The strain along [100] under uniaxial stress at which PtIr3 (Cmmm) attains a specified volume per atom

For PtIr3 (Cmmm), the question is which strain along [100] under uniaxial stress yields a volume per atom of 14.36 Å³, within 0.01 Å³. The answer is sought through PET-OMAD-S calculations performed with UPET 0.3.1. The admissible settings are limited to 0, +0.8, +1.6 and +2.4 %.

The first run, at 0 %, gives 14.25 Å³.

At this stage the result is too low. It is known that stretching a crystal usually gives it more volume. The search therefore moves to +1.6 %, where the value is 14.36 Å³.

This meets the target within the tolerance. The search concludes after two runs.